The task is to find the pressure at which Na2SnPbO4 (P-6m2) has a mean nearest-neighbour distance of 2.1553 Å, to within 0.0030 Å. The answer is sought through PBE calculations in CP2K 2026.2. Calculations are available at the following settings only: 0, 2.5, 5 and 10 GPa.

At 0 GPa, the starting point, the result is 2.2033 Å. It is known that pressure usually brings the atoms closer together. With the current value too high, the appropriate next setting is therefore 5 GPa, giving 2.1807 Å. From the last two runs, a linear estimate puts the target at about 10.6 GPa. At 10 GPa, the nearest setting to this, the result is 2.1532 Å. The result meets the target within the tolerance, and the search stops here, after three runs.